Screening films that contain fluorine for a target ionisation energy

In this protocol the ionisation energy of 9 films that contain fluorine is calculated one crystal after the other with PBEsol in VASP 6.6.1 until one of them reaches 2.595 eV within 0.100 eV. Earlier calculations provide the band gap for every candidate, and these values are collected in the table below.

```
candidate       crystal structure                    film  band gap (eV)
Ca3Cl2F4(111)                   –  9 Å, Cl at the surface          5.607
PbClF(100)                 P4/nmm                   6.1 Å          3.284
ZnF2(001)                       –  8 Å, Zn at the surface          3.443
K2SiF6(110)                 Fm-3m                   8.6 Å          6.867
Cs2NaFeF6(110)              Fm-3m                   6.1 Å          1.415
CsBrF6(11-20)                 R-3                  11.9 Å          3.850
Li4NF(001)                 I4_1/a                   4.9 Å          0.827
KF(001)                 rock salt                  10.6 Å          5.337
BaSrI2F2(010)              P2_1/m                   4.6 Å          4.454
```

For films that contain fluorine, earlier results indicate that a larger band gap mostly comes with a higher ionisation energy, so the next candidate is picked accordingly.

The search starts with BaSrI2F2(010), whose ionisation energy is calculated to be 6.326 eV. Because the last result is too high, we move to Cs2NaFeF6(110), whose band gap of 1.415 eV is smaller. The calculation yields 5.734 eV. To bring the value down toward the target, a crystal with a smaller band gap is chosen next: Li4NF(001), at 0.827 eV, which gives 2.544 eV. The crystal therefore matches the target within the tolerance and is the one the search was looking for.